Which biaxial strain in the (001) plane gives ZrTiO4 (P2/c) the minimum direct gap we want?

At which biaxial strain in the (001) plane does the minimum direct gap of ZrTiO4 (P2/c) reach 2.68 eV, within 0.03 eV? We answer this with PBEsol calculations in VASP. The available runs cover -2.4, -1.2, 0, +1.2 and +2.4 %, and no other settings.

The calculation at 0 % comes out at 2.82 eV. We are above the target. To find out which direction helps, we run at −2.4 % as well, which gives 3.12 eV. From a straight line through the last two points, the target should lie near +1.1 %. The closest setting we can use is +1.2 %, and there the result is 2.68 eV. The result is within the tolerance, and the search is finished after three runs.